**Al2HgTe4 (I-4): choosing the pressure to reach a given band gap**

At what pressure does the band gap of Al2HgTe4 (I-4) come to 1.49 eV, within 0.02 eV? Calculations with mBJ in VASP provide the answer. The structures used here had previously been relaxed with PBEsol. I could run the calculations only at the following settings: 0, 1, 2 and 4 GPa.

At 2 GPa, the first calculation yielded 1.39 eV. Too low a value and no indication of direction led to a second run, at 1 GPa, which yielded 1.50 eV. With this value inside the tolerance, I ended the search, having made two runs.